Pressure required for a target volume per atom in Na2O (antifluorite)

Calculations with PBE+D3, carried out in CP2K, were used to determine the pressure at which the volume per atom of Na2O (antifluorite) equals 11.791 Å³ within 0.100 Å³. The search is restricted to the computed settings, namely 0, 5, 10 and 15 GPa.

The search begins at 5 GPa, where the result is 12.794 Å³. As pressure lowers the volume per atom, and the value obtained so far was too high, the search continued with 10 GPa. The result was 12.006 Å³. The previous step approached the target without reaching it. A run further on, at 15 GPa, yields 11.412 Å³. Between the adjacent settings 10 GPa and 15 GPa the result passes 11.791 Å³, but neither setting gives a value within the tolerance. The best available is 10 GPa, which gives 12.006 Å³. Interpolating linearly between the two suggests that the target would be reached near 11.8 GPa.